We look among 13 crystals that contain aluminium for a minimum optical phonon frequency of 79.03 cm⁻¹, within 6.00 cm⁻¹. The minimum optical phonon frequency is computed for a single candidate at a time, using PBEsol in VASP. Earlier calculations give the volume per atom of each candidate. The table lists them.

```
candidate             volume per atom (Å³)
Al2NiMo (Heusler)                     13.4
AlAsO4 (P3_221)                       13.9
Al3Ga2Sb4As (R3m)                     27.7
Al5GaAs6 (Pmm2)                       22.9
AlAg (P2/m)                           16.2
YAlInN3 (P2_1)                        14.1
ScAlGaN3 (I4mm)                        9.8
AlGa2N3 (P6_3mc)                      11.1
Al2PN (P3m1)                          14.9
VAlTe4 (I-4)                          31.0
AlInO2 (P6_3/mmc)                     11.7
LiAlC (half-Heusler)                   9.8
TiAl2Ru (F-43m)                       14.2
```

A rule of thumb guides the next pick. In earlier results for crystals that contain aluminium, those with a larger volume per atom mostly have a lower minimum optical phonon frequency.

The search begins with AlInO2. The calculation gives 46.29 cm⁻¹. Too low. ScAlGaN3 has a smaller volume per atom, namely 9.8 Å³, so it comes next. It gives 137.00 cm⁻¹. A straight line through the last two results puts the target at a volume per atom of about 11.0 Å³. Of the crystals left, AlGa2N3 comes closest, at 11.1 Å³. It gives 79.80 cm⁻¹. This crystal is the one that was sought, and the search stops.